Task: find which of 13 films with (11-20) faces has a surface energy of 0.4 J/m², within 0.1 J/m². The surface energy is calculated for one candidate at a time with PBE in Quantum ESPRESSO. For each candidate, the mean nearest-neighbour distance from earlier calculations is as follows.

```
candidate          crystal structure   film  mean nearest-neighbour distance (Å)
Al3CuAg(11-20)                  P3m1  4.3 Å                               2.5829
AlGa2In2P5(11-20)                R3m  6.0 Å                               2.4158
CuPt(11-20)                     R-3m  5.5 Å                               2.5939
CdPbTeSe(11-20)                  R3m  4.4 Å                               2.7051
ZnCdTe2(11-20)                  P3m1  4.5 Å                               2.6522
Hf3N2(11-20)                     R3m  8.0 Å                               2.1349
Hg2PBr(11-20)                    R3m  8.7 Å                               2.4779
KScTeS(11-20)                    R3m  8.1 Å                               2.7208
ZnCd(11-20)                  WC type  8.7 Å                               2.7406
Nb3CN2(11-20)                  P-6m2  9.0 Å                               2.1507
Rh(11-20)                        hcp  8.2 Å                               2.5919
GaInBi2(11-20)                  P3m1  4.7 Å                               2.7898
CoPdO2(11-20)                   R-3m  8.6 Å                               1.9087
```

Among films with (11-20) faces, a larger mean nearest-neighbour distance has mostly gone with a lower surface energy in earlier results, and the search uses this to choose the next candidate.

Run 1: CoPdO2(11-20), 1.5 J/m². This is too high, so a crystal with a larger mean nearest-neighbour distance is next: Nb3CN2(11-20), with 2.1507 Å. It gives 2.7 J/m². The value for Nb3CN2(11-20) went the wrong way, which shows that mean nearest-neighbour distance is not all that counts. The search proceeds. Since the result is above target, GaInBi2(11-20) is chosen for its larger mean nearest-neighbour distance of 2.7898 Å. It gives 0.2 J/m². A straight line through the last two results puts the target at a mean nearest-neighbour distance of about 2.7387 Å. Of the remaining candidates, ZnCd(11-20) (2.7406 Å) is nearest. It gives 0.4 J/m². That matches the target of 0.4 J/m², so this crystal is the one sought. The search is complete after four runs.